### Searching crystals of space group P3m1 for a target maximum zone-centre phonon frequency without LO shift

One at a time, 13 crystals of space group P3m1 are calculated with PBE in VASP until one shows a maximum zone-centre phonon frequency without LO shift of 279 cm⁻¹, within 20 cm⁻¹. Values of the volume per atom for all candidates are available from earlier calculations and appear below.

```
candidate    volume per atom (Å³)
Hg2TeS                     31.889
Mg2HgTe2S                  31.154
BaGaSnH                    24.643
ZnCd2Te2Se                 31.758
MgS                        23.062
Si6GeSn5                   26.831
SrCeO3                     15.713
MgZn3Te2S2                 25.483
MgHg3Te2S2                 30.687
AlCuO2                     11.444
AlGa3In2Sb6                32.208
GaSb2P3                    30.127
Cd2PCl                     29.369
```

Since earlier results for crystals of space group P3m1 show a larger volume per atom mostly going with a lower maximum zone-centre phonon frequency without LO shift, the candidates are chosen accordingly.

First comes ZnCd2Te2Se, with a maximum zone-centre phonon frequency without LO shift of 200 cm⁻¹. Next, because the value is too low, comes Cd2PCl, whose volume per atom of 29.369 Å³ is smaller. Its result is 290 cm⁻¹. Since this is within the tolerance of the target value, this crystal is the one that was looked for, found after two runs.